**Finding a crystal with a target band gap among crystals of space group I-4**

Here the search runs over crystals, not settings: 13 crystals of space group I-4, each calculated in turn with SCAN in GPAW, until one has a band gap of 0.959 eV within 0.200 eV. The structures themselves were relaxed with r2SCAN, not with the method used for the values. We already have the mean atomic mass for all of them, as listed below.

| candidate | mean atomic mass (u) |
|---|---|
| GaInAu2S4 | 88 |
| NaLaZrHfO6 | 53 |
| GaInCu2Se4 | 78 |
| LiLaZrHfO6 | 51 |
| AlGaAg2Te4 | 103 |
| NaLaHfSnO6 | 56 |
| Al5AsP4 | 33 |
| GaInAg2S4 | 66 |
| K2GaInS4 | 49 |
| CuAgHgSnSe4 | 101 |
| SiGeO4 | 27 |
| Li2GaInS4 | 41 |
| Na2GaInS4 | 45 |

Earlier results show a rule for crystals of space group I-4: if the mean atomic mass is higher, the band gap is mostly smaller. The choice follows this rule.

Starting with NaLaHfSnO6, we get a band gap of 4.786 eV.

This lies above the target. A crystal with a higher mean atomic mass comes next, namely AlGaAg2Te4 (103 u), and the result is 0.949 eV.

So this is the crystal we wanted, found after two runs.